**Finding the biaxial strain in the (001) plane that gives Ge3Sn3N8 (Pm) a target volume per atom**

For Ge3Sn3N8 (Pm), the biaxial strain in the (001) plane is varied until the volume per atom reaches 14.64 Å³ within 0.03 Å³. Each run is a PBEsol calculation in VASP. No values are stored for settings other than 0, +1, +2 and +3 %.

First, at 0 %: 14.20 Å³.

It is known that stretching a crystal usually gives it more volume. With the current value too low, the next setting is +1 %, and it gives 14.38 Å³.

Following a straight line through the last two points, the target should be reached near +2.4 %. At +2 %, the closest available setting, the result is 14.54 Å³.

A linear estimate from the previous two runs gives about +2.6 %. Next comes +3 %, the nearest available setting, with 14.70 Å³.

Neither +2 % nor +3 % gives a result within the tolerance, even though these neighbouring settings enclose the target of 14.64 Å³. The better of the two is +3 %, at 14.70 Å³. A linear estimate between them puts the target at about +2.6 %.

For reference, the runs described above appear in the following table in the sequence in which they were performed.

| strain (%) | volume per atom (Å³) |
|---|---|
| 0 | 14.20 |
| 1 | 14.38 |
| 2 | 14.54 |
| 3 | 14.70 |